**Candidates from crystals of space group P3m1 with a prescribed Debye temperature**

The aim of this search is to identify, among 13 crystals of space group P3m1, one whose Debye temperature equals 704.54 K to within 20.00 K. Each candidate was calculated individually with UPET at the PET-MAD-S 1.6 level.

The following table lists, for each candidate, the volume per atom established in earlier calculations.

| candidate | volume per atom (Å³) |
|---|---|
| CuPtIrRu | 13.9 |
| VW2CN2 | 9.8 |
| AuPdSnSb | 21.9 |
| NbGaN2 | 12.3 |
| In4AsP3 | 26.4 |
| In3P2N | 22.1 |
| K3NaAu8 | 22.3 |
| YSc2In3N6 | 12.4 |
| Zr2VCN2 | 11.2 |
| ZrCuN2 | 11.8 |
| Ti2AlAg | 16.9 |
| Al3PN2 | 13.2 |
| SiSn2Pb5 | 37.1 |

Previous results for crystals of space group P3m1 show a general tendency for the Debye temperature to be lower when the volume per atom is larger, and candidates were chosen with this in mind. We began with SiSn2Pb5, obtaining a Debye temperature of 137.90 K. As the result falls short of the target, we turned to CuPtIrRu, whose volume per atom is smaller (13.9 Å³). The calculated value is 350.56 K. The value lies below the target. The next candidate, Zr2VCN2, has a smaller volume per atom of 11.2 Å³ and yields 691.81 K. Its value matches the target of 704.54 K within the tolerance, so this is the crystal being looked for.